Which of 9 crystals of space group I-4m2 has an effective hole mass of 0.15 mₑ, within 0.03 mₑ? We calculate the effective hole mass one candidate at a time with PBEsol in GPAW.

Earlier calculations give the minimum direct gap of each candidate, listed below.

| candidate | minimum direct gap (eV) |
|---|---|
| KLiCdTe2 | 1.35 |
| Zn3TeSe2 | 1.01 |
| Zn2PbSeS2 | 1.27 |
| LiBeAgS2 | 2.29 |
| Hg2PbSeS2 | 0.50 |
| SiGe | 0.47 |
| YTaSi2O8 | 3.62 |
| Y2TeSe2 | 0.61 |
| ZnCd2Se3 | 0.63 |

Among crystals of space group I-4m2, a larger minimum direct gap has mostly gone with a larger effective hole mass in earlier results. We use this to pick candidates. Our first calculation, for Zn2PbSeS2, yields 0.38 mₑ. To bring the value down, the search moves to a smaller minimum direct gap and takes Zn3TeSe2 (1.01 eV), which gives 0.20 mₑ. The last two results point, on a straight line, to a minimum direct gap of about 0.94 eV. The nearest remaining crystal is ZnCd2Se3, with 0.63 eV, giving 0.16 mₑ. This crystal is the one we were looking for, and the search ends here after three runs.